The question here is at which biaxial strain in the (111) plane the strain normal to the plane of HfPtSi (half-Heusler) reaches −1.150 %, within 0.100 %. We answer it with RPBE calculations in GPAW. Runs can be done at -1.5, -0.75, +0.75 and +1.5 %, but not at any setting in between or beyond.

At +0.75 %, the first result is −0.581 %. Physics helps here: a crystal that is stretched in a plane usually gets thinner across it. As the current value is too high, we move to +1.5 %. The result is −1.135 %. That meets the target of −1.150 %. The search is complete after two runs.